## Choosing among crystals of space group Cm by band gap

Among 14 crystals of space group Cm, which one has a band gap of 1.780 eV, to within 0.100 eV? Each candidate is calculated in turn with PBE, using SIESTA 5.4.2. The crystal structures had been relaxed with PBEsol before these calculations were carried out.

For every candidate, the mean atomic mass is already known and is given in the following table.

```
candidate      mean atomic mass (u)
RbKY2Cd2As4                      83
Al5In3N8                         37
Zr2Nb3C2N3                       53
Sc2AlInO6                        33
Al3InCd2O8                       39
TiV2MoO8                         31
TiCrCN                           31
Zr2Ti3MoN6                       42
ScGaO3                           33
Ti4SN4O                          30
Sc2AlGaN4                        30
ZrHfTi3MoN6                      49
LaTi2SbO6                        45
NaLi2Sc3N3Cl3                    27
```

In earlier results for crystals of space group Cm, crystals with a higher mean atomic mass have usually had a smaller band gap. The search makes use of this trend.

For NaLi2Sc3N3Cl3, the first candidate, the calculated band gap is 3.510 eV. Since the value is too high, we try LaTi2SbO6, whose mean atomic mass is higher at 45 u. The result is 0.000 eV. From a straight line through the two most recent results, we need a mean atomic mass of about 36 u. Al5In3N8, with 37 u, is the closest of the remaining candidates and gives 1.814 eV. This is the crystal we were looking for, so the search stops here.